Calculations with r2SCAN in the unnamed code serve to determine the share of Si replaced by Ge at which SiC (P6_3mc) reaches a mean nearest-neighbour distance of 1.931 Å, within 0.005 Å. Calculations can be carried out only at the following settings: 0, 25, 50, 75 and 100 %.

Starting at 0 %, the result is 1.884 Å.

With the first run at the end of the available range and its result too low, all remaining candidates lie on one side. 25 % is tried next and gives 1.893 Å.

This moved toward the target without reaching it, so 50 % is tried next and gives 1.906 Å.

Drawing a straight line through the last two results points to about 98 %. At 100 %, the nearest setting available, the result is 1.976 Å.

A straight line through the last two runs reaches the target at about 68 %. The nearest available setting is 75 %, which gives 1.930 Å.

Here the result falls within the tolerance, which concludes the search.